# Crystals that contain indium: selection by band gap

Calculations with PBE in VASP, made for one candidate at a time, are used to identify which of 13 crystals that contain indium has a band gap of 2.1 eV, within 0.1 eV. Values of the volume per atom, taken from earlier calculations, are shown for every candidate in the table.

| candidate | structure | volume per atom (Å³) |
|---|---|---|
| Li5In3O4 | Pm | 15.512 |
| In2BN3 | Cmc2_1 | 11.685 |
| YAl2Ga4InN8 | Cm | 12.678 |
| BaSrTaInO6 | F-43m | 14.451 |
| InTlCu2Se2S2 | C2 | 24.220 |
| InNi6Bi | Pmm2 | 13.578 |
| GaInTeS | C2 | 29.773 |
| In2Bi | cubic Laves | 29.711 |
| GaInSbN | Cm | 20.765 |
| AlIn3As4 | R3m | 28.021 |
| AlInO3 | P6_3/mmc | 11.250 |
| La2ScInO6 | P2_1/c | 14.027 |
| AlGa3In2Sb6 | P3m1 | 32.208 |

Previous results show a trend within crystals that contain indium: a larger volume per atom mostly goes with a smaller band gap. The search uses this to choose. For the first candidate, InTlCu2Se2S2, the band gap comes out as 0.0 eV. Because the last result is too low, YAl2Ga4InN8 is chosen next for its smaller volume per atom, 12.678 Å³. It yields 1.6 eV. This is too low, so a crystal with a smaller volume per atom comes next: AlInO3, whose volume per atom is 11.250 Å³. It gives 2.1 eV. Since its value falls within the tolerance, this crystal is the one sought.